Using LAMMPS at the Buckingham level, we searched for the pressure giving TiO2 (P4_2/mnm) a lattice parameter c of 2.9813 Å, within 0.0010 Å. Only 0, 2.5, 5 and 7.5 GPa can be used as settings for the runs.

The first run, at 0 GPa, gives 3.0086 Å. The current value is too high. As pressure usually shortens the lattice parameters, 2.5 GPa is the sensible next step, and it gives 2.9992 Å.

Linearly, the target should lie near 7.3 GPa. The closest setting available is 7.5 GPa, and it gives 2.9818 Å. This is close enough to 2.9813 Å, and the search ends after three runs.